Finding the strain along [0001] under uniaxial stress that gives BaSrAu10 (P6/mmm) a chosen transverse strain

Our task is to find the strain along [0001] under uniaxial stress for which the transverse strain of BaSrAu10 (P6/mmm) comes to −0.4 %, allowing a deviation of 0.1 %. The calculations are done with PET-MAD-S 1.6 in UPET. The available settings are -1.6, -0.8, +0.8 and +1.6 %. Any answer therefore has to be one of these values.

Our first calculation is at +1.6 %. The result is −0.6 %. The result so far is too low. Since a crystal that is stretched in one direction usually shrinks across it, the next setting should lie on the side that corrects this, so we ran +0.8 %, which gave −0.3 %. This meets the target within the tolerance, and the search stops here. All together, two runs were made.